## Strain along [110] under uniaxial stress and the volume per atom of ZnO (zinc blende)

In this example, runs with r2SCAN in VASP 6.6.1 are made at different settings of strain along [110] under uniaxial stress until the volume per atom of ZnO (zinc blende) lies within 0.007 Å³ of 11.845 Å³. Calculations are available only at the following settings: -1.2, 0, +1.2 and +2.4 %.

At 0 %, the starting point, the result is 11.867 Å³.

So far the value is too high. It is known that stretching a crystal usually gives it more volume. The search therefore moves to -1.2 %, with the result 11.832 Å³. The search ends without a match. Between the neighbouring settings -1.2 % and 0 % the result passes the target of 11.845 Å³, yet both results lie outside the tolerance. -1.2 % comes closest, at 11.832 Å³. Linear interpolation puts the target at about -0.8 %.